Among 9 crystals that contain copper, I wanted to find one with a density of 12.607 g/cm³, allowing 0.200 g/cm³. Rather than calculating all of them, I computed the density with PBEsol in VASP 6.6.1 for one candidate after another.

For each candidate the mean atomic mass is already known. It is listed in the following table.

| candidate | structure | mean atomic mass (u) |
|---|---|---|
| CoNi2Cu | Pmm2 | 60 |
| InCu2Au2Bi | I4mm | 141 |
| Cu2AuSn | Heusler | 111 |
| Al6Cu2Ru | P-3m1 | 43 |
| Cu4I3Cl | Cm | 84 |
| Ni2Cu2N | P4/mmm | 52 |
| Co2NiCu3 | P-3m1 | 61 |
| Al6Cu4IrRu | P2/m | 59 |
| TaVCu6Se8 | P-4m2 | 78 |

My choice is guided by earlier results for crystals that contain copper, in which those with a higher mean atomic mass mostly also show a higher density. I began with Al6Cu2Ru, for which the density comes out as 4.486 g/cm³. Too low. The next choice is therefore InCu2Au2Bi, with a higher mean atomic mass of 141 u. Its result is 12.630 g/cm³. The search is over: this is the crystal that meets the target of 12.607 g/cm³.